# Which of the crystals that contain lithium reaches a target band gap

To identify which of 13 crystals that contain lithium has a band gap of 1.151 eV within 0.100 eV, we calculate the candidates one at a time with LDA in GPAW. For each candidate, the formation energy is known from earlier calculations and appears in the table below.

```
candidate	formation energy (eV/atom)
LiInTe2 (I-42d)	-0.59
LiNi2Sn (Heusler)	-0.32
NaLiAu2Se2 (P4mm)	-0.46
BaLiSb (P6_3/mmc)	-0.99
Li6Zn2Pt6GeSn (Fmm2)	-0.47
SrLiP (P-62m)	-1.03
LiBi (P4/mmm)	-0.42
LiTlGe (half-Heusler)	-0.14
LiAgS (half-Heusler)	-0.61
Li6ZnCl8 (Fm-3m)	-1.88
Li2InPd (F-43m)	-0.53
NaLiSe (P4/nmm)	-1.20
LiTaO3 (Cmcm)	-2.82
```

For crystals that contain lithium, earlier results link a higher formation energy to a smaller band gap in most cases, which directs the search. A first calculation for LiTaO3 gives 3.726 eV. This is too high, so we turn to a crystal with a higher formation energy: Li6ZnCl8, with −1.88 eV/atom, gives 4.304 eV. Here Li6ZnCl8 breaks the expected trend, ending further from the target, and formation energy therefore cannot decide alone. The search continues. To bring the value down, we select LiNi2Sn, whose formation energy of −0.32 eV/atom is higher, and obtain 0.000 eV. A linear estimate from the last two points suggests a formation energy near −0.74 eV/atom. The closest remaining candidate is LiAgS, at −0.61 eV/atom, giving 0.246 eV. Being below the target, this points to a crystal with a lower formation energy, and SrLiP, at −1.03 eV/atom, yields 1.150 eV. This crystal is the one sought, and the search ends.